The strain along [001] under uniaxial stress is varied for BaSrTi2O6 (Pmm2). The aim is a band gap of 1.985 eV, with a tolerance of 0.008 eV. VASP 6.6.1 computes each run with LDA. All structures had been relaxed with r2SCAN before this step. We can run the calculation at 0, +0.8, +1.6 and +2.4 %, and at no other setting.

The search begins at +0.8 %. This gives 1.927 eV. Too low. A single run cannot show the direction. The next run is at +1.6 %. It yields 1.982 eV. This is within the tolerance. The search ends.